The task: find, among 11 crystals of space group I-42m, a crystal whose formation energy is −1.26 eV/atom, within 0.04 eV/atom. Each candidate gets its own LDA calculation in GPAW.

We already know the volume per atom of each candidate from previous calculations. The values are as follows.

```
candidate   volume per atom (Å³)
Al4As3P                   21.778
NaAg2BiS4                 24.410
In4As3P                   26.530
SrCaTi2O6                 11.125
ZnCu2SiTe4                25.070
Mg2AlAgSe4                24.298
Hf4SiGe3S4                16.360
Mg2GaAgS4                 21.170
Ga4As3P                   21.733
Mg2AlCuTe4                28.957
NaAg2SbS4                 23.564
```

Earlier results for crystals of space group I-42m show that those with a larger volume per atom mostly have a higher formation energy. We use this to guide the choice. For Mg2AlCuTe4, our first candidate, the formation energy is −0.55 eV/atom. That is too high, so we turn to a crystal with a smaller volume per atom: ZnCu2SiTe4, with 25.070 Å³. It gives −0.15 eV/atom. Against the rule of thumb, ZnCu2SiTe4 leaves us further from the target, which shows the limits of the volume per atom as a guide. Since the value lies above the target, we move to a smaller volume per atom and take Mg2GaAgS4, at 21.170 Å³. It yields −1.05 eV/atom. Since the value lies above the target, we move to a smaller volume per atom and take Hf4SiGe3S4, at 16.360 Å³. It yields −1.28 eV/atom. The result lies within the tolerance of the target, which makes this the crystal we seek.